Among 13 films with (110) faces, we look for one with an electron affinity of 1.283 eV, within 0.100 eV, calculating each candidate separately with PBE in ABINIT 10.8.3. Below, the band gap of each candidate is given as found in earlier calculations.

<table>
<tr><th>candidate</th><th>crystal structure</th><th>film</th><th>band gap (eV)</th></tr>
<tr><td>AlB2P3(110)</td><td>Cmc2_1</td><td>15.5 Å</td><td>0.92</td></tr>
<tr><td>LiSi2N3(110)</td><td>–</td><td>9 Å, Li at the surface</td><td>3.60</td></tr>
<tr><td>SiO2(110)</td><td>I-42d</td><td>7.1 Å</td><td>3.57</td></tr>
<tr><td>SrH2(110)</td><td>fluorite</td><td>10.4 Å</td><td>1.46</td></tr>
<tr><td>BaSrO2(110)</td><td>P4/mmm</td><td>10.9 Å</td><td>1.93</td></tr>
<tr><td>CdO(110)</td><td>zinc blende</td><td>5.5 Å</td><td>0.82</td></tr>
<tr><td>LiH(110)</td><td>rock salt</td><td>11.4 Å</td><td>3.08</td></tr>
<tr><td>Na2Ag4Te3(110)</td><td>–</td><td>8 Å, Ag at the surface</td><td>0.31</td></tr>
<tr><td>SiSe2(110)</td><td>I-42d</td><td>8.5 Å</td><td>1.86</td></tr>
<tr><td>AlAs(110)</td><td>zinc blende</td><td>8.1 Å</td><td>1.18</td></tr>
<tr><td>LiPN2(110)</td><td>I-42d</td><td>8.1 Å</td><td>2.91</td></tr>
<tr><td>KCl(110)</td><td>CsCl type</td><td>13.6 Å</td><td>4.21</td></tr>
<tr><td>InP(110)</td><td>zinc blende</td><td>4.2 Å</td><td>1.84</td></tr>
</table>

Among films with (110) faces, a larger band gap mostly goes with a smaller electron affinity, according to earlier results. The search uses this to choose the next candidate.

1. The search begins with LiPN2(110). Its electron affinity is 3.181 eV.
2. Since the value is too high, we turn to KCl(110), with a larger band gap of 4.21 eV. The result is 1.364 eV.

That matches the target of 1.283 eV, so this is the crystal that was sought.